We ask at which biaxial strain in the (0001) plane the volume per atom of Al4InAs2P3 (R3m) reaches 23.8 Å³, within 0.1 Å³. PET-OMat-S calculations in UPET answer this. Calculations are available only at 0, +0.8, +1.6 and +2.4 %.

Run one uses 0 % and gives 23.0 Å³. The current result is too low. It is known that stretching a crystal usually gives it more volume. The search therefore moves to +0.8 %, which gives 23.2 Å³. The change was in the right direction but too small. We go further, to +1.6 %, and obtain 23.5 Å³. A straight line through the last two points meets the target near +2.40 %. We take +2.4 %, the nearest setting, which gives 23.8 Å³. The tolerance is met, and the search ends here.